Screening of films that contain tungsten for a target electron affinity

We searched 9 films that contain tungsten for a crystal whose electron affinity equals 2.7 eV to within 0.1 eV, calculating one candidate at a time with HSE06@PBE in GPAW 26.7.0. The geometries used here were taken from earlier relaxations with PBE. For each candidate, the band gap was already available from earlier calculations and is listed here.

```
candidate        crystal structure                   film  band gap (eV)
WSBr(001)                    F-43m                  5.0 Å            1.1
Li2WGeO6(11-20)                R-3                  7.6 Å            3.7
BaWO4(001)                  I4_1/a                  6.5 Å            6.4
ZnWO4(010)                    P2/c                  5.8 Å            5.2
Hf3W2O10(001)                    –  8 Å, W at the surface            1.5
MgWO4(001)                    P2/c                 10.0 Å            5.4
HgWTeO6(100)               P-42_1m                  8.0 Å            3.7
WPbO4(001)                  I4_1/a                  6.1 Å            4.9
CaWO4(001)                  I4_1/a                  5.8 Å            6.1
```

Earlier results for films that contain tungsten showed that those with a larger band gap mostly had a smaller electron affinity. This guided the choice of candidates.

1. Starting with WPbO4(001), we obtained 3.3 eV.
2. The value was above the target. A crystal with a larger band gap, CaWO4(001) at 6.1 eV, was calculated next and yielded 2.7 eV.

This value agreed with the target of 2.7 eV within the tolerance, and the crystal was taken as the one sought.